### Protocol: finding a chosen effective electron mass within a set of crystals that contain scandium

Which of 15 crystals that contain scandium has an effective electron mass of 1.4 mₑ, within 0.1 mₑ? The effective electron mass is calculated for one candidate at a time with revTPSS in VASP. The structures used here had been relaxed beforehand with a different method, PBEsol.

The table below summarises the minimum direct gap for each candidate, taken from earlier calculations.

```
candidate   structure  minimum direct gap (eV)
ScAl2InN4         I-4                    2.752
ScAlO3            R32                    4.738
Sc3AlIn2N6       P3m1                    1.285
Sc3InN4          C2/m                    0.987
ScH2F          P4/mmm                    2.770
YSc2In3N6        C2/m                    2.105
ScAlBi2O6      P4/mmm                    1.056
Sc2AsN             Cm                    1.157
ScTaO4         Cmc2_1                    3.533
Sc3GaIn2N6       P3m1                    1.188
Sc2AlIn3N6       Amm2                    1.614
ScAlGa2N4       P-42m                    2.811
La2YScO6       P2_1/c                    4.450
ScZnAlO4          R3m                    3.222
ScAlN2          P-4m2                    2.888
```

A guide for the search comes from earlier results for crystals that contain scandium. Within this group, a larger minimum direct gap mostly goes with a larger effective electron mass.

We start with Sc3GaIn2N6. Its effective electron mass comes out as 0.4 mₑ.

The result lies below the target, which points to a larger minimum direct gap. The next candidate is ScZnAlO4, with 3.222 eV, and it gives 0.4 mₑ.

Since the value is too low, the next crystal should have a larger minimum direct gap. The choice is ScAlO3, at 4.738 eV, and it yields 1.7 mₑ.

A straight line through the last two results puts the target at a minimum direct gap of about 4.388 eV. Of the remaining candidates, La2YScO6 comes nearest (4.450 eV), and it gives 1.5 mₑ.

That is within the tolerance, so this is the crystal the search was meant to find.